In this example we ask at which biaxial strain in the (0001) plane the volume per atom of WSeS (P-6m2) reaches 18.84 Å³, within 0.07 Å³. We answer the question with calculations using GFN1-xTB in tblite 0.8.0. In the present case, a calculation can be run at 0, +1.5, +3 and +4.5 % only.

We begin at 0 % and obtain 17.91 Å³. The current value is too low. From physics we expect the following: stretching a crystal usually gives it more volume. Following this, we continue with +3 % and obtain 18.81 Å³. Since this value is close enough to the target of 18.84 Å³, the search is complete. It took two runs.